Which of the crystals of space group P2/m that contain nickel has the wanted net spin moment per atom

We're looking among 8 crystals of space group P2/m that contain nickel for one with a net spin moment per atom of 1.634 μB, give or take 0.050 μB. Each candidate is calculated with PBE in FLEUR, one after the other. So before starting, here is the density of states near the Fermi level of each candidate, as found in earlier calculations.

```
candidate,DOS within 0.2 eV of the Fermi level (states/eV per atom)
Ni4HCl,1.19
Fe2NiAu,0.86
Ni3Pt,1.40
MnFe2Ni3,0.74
Fe2CoNi,0.93
FeNi,0.81
Fe2NiPt,0.88
Fe2Ni2PdPt,0.86
```

For crystals of space group P2/m that contain nickel, the density of states near the Fermi level and the net spin moment per atom have mostly moved in opposite directions in earlier results: a higher density of states near the Fermi level, a smaller net spin moment per atom. That tells us where to look next.

For the first run we take Fe2NiAu and get 1.531 μB. Too low. We go to a lower density of states near the Fermi level and take FeNi, whose density of states near the Fermi level is 0.81 states/eV per atom. That gives 1.635 μB. So this crystal is the match, and the search ends after two runs.